We want to know at what biaxial strain in the (001) plane the strain normal to the plane of AgMo (Cmmm) comes to 0.6 %, give or take 0.1 %. To find out, we run PBEsol in SIESTA. You can pick from -1.6, -0.8, +0.8 and +1.6 %, and no other settings are possible for the runs.

Starting at −1.6 %, we obtain 1.3 %. A value that is too high has to be corrected, and because a crystal that is stretched in a plane usually gets thinner across it, the correction means going to +0.8 %. That run gives −0.7 %. A straight line through the last two runs reaches the target at about −0.76 %. The nearest setting available is −0.8 %, which gives 0.6 %. The result lies within the tolerance, which completes the search.